Which of 14 crystals that contain germanium has a band gap of 5.283 eV, within 0.200 eV? Candidates are calculated one at a time with rSCAN in GPAW. Before these calculations, all crystal structures had been relaxed with r2SCAN.

Known mean atomic mass for all candidates:

```
candidate                   mean atomic mass (u)
W2Si3Ge (Amm2)                                87
ZrSiGeO6 (P2)                                 32
CsGeBr3 (cubic perovskite)                    89
CdGeP2 (I-42d)                                62
TiMoGe2 (P-6m2)                               72
SiGe2 (P3m1)                                  58
TiGe2O6 (C222)                                32
Si2GeO6 (C2)                                  25
CsKGe2I6 (R3m)                               108
Pd4Pt2Ge3 (Amm2)                             115
PtGe2 (I4/mmm)                               113
Pd2Pt2SiGe3 (I4mm)                           106
Ge3Pb (Cmcm)                                 106
SiGe2 (Pm)                                    58
```

Guiding the choice: in earlier results for crystals that contain germanium, those with a higher mean atomic mass mostly had a smaller band gap.

First candidate: CdGeP2, with a band gap of 1.212 eV. Since this falls short, a candidate with a lower mean atomic mass is chosen: Si2GeO6 (25 u), which returns 5.543 eV. With the value too high, ZrSiGeO6 comes next for its higher mean atomic mass of 32 u, and it gives 5.155 eV. Close enough to 5.283 eV. This crystal is the one, found after three runs.